I used PET-OMAD-S in UPET to find which of 11 crystals of space group Pm reaches a Young's modulus of 223 GPa. The tolerance was 10 GPa, and each run covered one candidate.

Here is the formation energy of each candidate, taken from earlier calculations.

```
candidate      formation energy (eV/atom)
Mo4SiGe7                            −0.29
TiTaNbCN2                           −1.03
Y2Al3Ga3N8                          −1.08
Al3GaAs2P2                          −0.46
Si7GeSn4                             0.10
ZrHf3CN3                            −1.65
Ag3AuHg4Te4I4                       −0.19
MgSnPb4Se2S4                        −0.64
ZrHfTi2Si4                          −0.89
Li4Cd2GeSnS8                        −0.87
ZrHf3Si4                            −0.93
```

Earlier results for crystals of space group Pm show that those with a higher formation energy mostly have a lower Young's modulus. I used that to choose among the candidates.

1. The search began with Y2Al3Ga3N8. That gives 254 GPa.
2. Too high, so I picked ZrHf3Si4, whose formation energy is higher at −0.93 eV/atom. Its result is 216 GPa.

So this is the crystal that meets 223 GPa.